**Which biaxial strain in the (001) plane gives the target minimum direct gap for YNiSb (half-Heusler)**

Using SIESTA 5.4.2 with LDA, I looked for the biaxial strain in the (001) plane at which the minimum direct gap of YNiSb (half-Heusler) came to 1.180 eV, allowing a deviation of 0.006 eV. The geometries came from an earlier relaxation with r2SCAN. The set of settings open to calculation was -1.6, -0.8, 0, +0.8 and +1.6 %, and nothing else.

My first run was at 0 %. It gave 1.221 eV. Too high, and one point was not enough to know the direction. A second run at +1.6 % gave 1.108 eV. From a linear estimate based on the last two runs, the target lay at about +0.58 %. I used +0.8 %, the nearest setting available, and got 1.182 eV. With that run inside the tolerance, the search was complete after three runs.